The question here is at which biaxial strain in its plane the effective electron mass of PdPtS4 (single layer) reaches 0.389 mₑ, within 0.006 mₑ. We answer it with PBEsol calculations in VASP. Calculations are possible at -3, 0, +1.5 and +3 %, and at no other settings.

We start at 0 % and get 0.410 mₑ.

We are above the target, but one run does not give us a slope. At -3 %, the next run gives 0.486 mₑ.

The last two results, joined by a straight line, point to about +0.8 %. Running at the nearest available setting, +1.5 %, gives 0.401 mₑ.

Still short of the target after a step in the right direction. At +3 %, further along, the value is 0.369 mₑ.

The search ends without a match. The target 0.389 mₑ lies between the results for +1.5 % and +3 %, which are neighbouring settings, but neither result is within the tolerance. The closest is +1.5 %, with 0.401 mₑ. A straight line between the two results reaches the target at about +2.1 %.